# Which of the crystals that contain germanium meets the band gap requirement

Among 16 crystals that contain germanium, the task is to find one with a band gap of 3.105 eV, within 0.200 eV. The band gap is calculated with HSE06 in VASP, one candidate at a time. Before these calculations, the structures were relaxed with PBEsol.

Below is a table of the candidates and their known mean atomic mass.

\begin{tabular}{lrr}
\hline
candidate & structure & mean atomic mass (u) \\
\hline
TiGe2SnO6 & P4/mmm & 41 \\
SiGe2SnO8 & P2 & 35 \\
WSiGe2O8 & P3m1 & 40 \\
Zn2Cd2GeSn3O12 & R3 & 49 \\
GeSiC2 & P3m1 & 31 \\
HfSi3Ge2N8 & Pm & 37 \\
SiGe5P8 & Pm & 46 \\
Mg8GePb3 & Pm-3m & 74 \\
GeSnTe2 & C2 & 112 \\
GeSb2O6 & R3 & 46 \\
Ge2TeS & Cm & 76 \\
Ge3Sn2TeSe2S2 & Cm & 80 \\
MgZn3Ge2O8 & R-3m & 35 \\
Zn3Si2GeC3S3 & P31m & 38 \\
GeSb2Te4 & I-4m2 & 118 \\
Hf2SiGeO8 & Imm2 & 49 \\
\hline
\end{tabular}

For crystals that contain germanium, earlier results indicate that the band gap is mostly smaller where the mean atomic mass is higher. The choice of candidates follows this trend. First, GeSnTe2 is calculated, giving 0.204 eV. The result is below the target. We therefore move to a crystal with a lower mean atomic mass, namely Mg8GePb3 (74 u), which gives 0.182 eV. Against expectation, Mg8GePb3 lies further from the target. The mean atomic mass alone does not decide the outcome, so the search goes on. Since the value is too low, the next choice is GeSiC2, with a lower mean atomic mass of 31 u. The result is 3.156 eV. This is the crystal the search was looking for.